Tuning the volume per atom of HfO2 (P2_1/c) by isotropic strain

At which isotropic strain does HfO2 (P2_1/c) have a volume per atom of 12.11 Å³, within 0.07 Å³? To be answered by PBE calculations in the unnamed plane-wave code. Runs are available only at -2.89, -0.52, 0 and +0.84 %.

Start at 0 %. Result: 11.83 Å³. The result is too low, and a stretched lattice has more volume per atom. That points to +0.84 %, which was run next and gives 12.13 Å³. That meets the tolerance. No further runs needed.